### Biaxial strain in the (110) plane as a means of fixing the band gap of SiC (zinc blende)

Aim: to find the biaxial strain in the (110) plane at which the band gap of SiC (zinc blende) reaches 1.39 eV, within 0.02 eV. Method: PBE+D4 calculations in CP2K 2026.2. Only the settings -2.25, -1.5, -0.75 and 0 % are available for the calculations.

First setting: 0 %. Result: 1.58 eV.

The first run used an end setting of the range and its result was too high, so only settings on one side remain. The next is -1.5 %, which gives 1.39 eV. With this result inside the tolerance, the search is concluded.